Our target is a volume per atom of 10.47 Å³ for LaYAl2O6 (P4/mmm), within 0.02 Å³. We vary the pressure and calculate each setting with PBE in GPAW. Here the calculation accepts only a few settings, namely 0, 2.5, 5 and 7.5 GPa.

The first run, at 0 GPa, gives 10.71 Å³. The value so far is too high. Since pressure lowers the volume per atom, we move to 2.5 GPa, which gives 10.58 Å³.

We fit a straight line to the last two runs and read off about 4.6 GPa. The run at 5 GPa, nearest to that, gives 10.46 Å³. The result matches 10.47 Å³ within the tolerance, which ends the search.